The volume per atom is to be calculated with PBE in VASP, one crystal at a time, until one of 11 crystals of space group Cmcm is found with a value of 14.4 Å³, within 0.7 Å³. Known values of the mean atomic mass for the candidates are as follows.

```
candidate	mean atomic mass (u)
SmV6Si6	48.04
SrTl4Co	160.68
Li4SiO4	13.32
BaCaZnN2	54.16
MgV2O4	27.17
V2B3	26.86
La5Al2Co2Sn	98.51
AlSb	74.37
TaAgO3	67.36
NdV6SiGe5	64.70
Ho2CoSi3Ge	77.95
```

Earlier results for crystals of space group Cmcm show that those with a higher mean atomic mass mostly have a larger volume per atom. This guides the choice of the next candidate. Candidate 1 is Ho2CoSi3Ge, giving 18.6 Å³. Because the last result exceeds the target, SmV6Si6 is taken next for its lower mean atomic mass of 48.04 u. Its result is 14.8 Å³. The result for SmV6Si6, 14.8 Å³, meets the target, and the search ends there after two runs.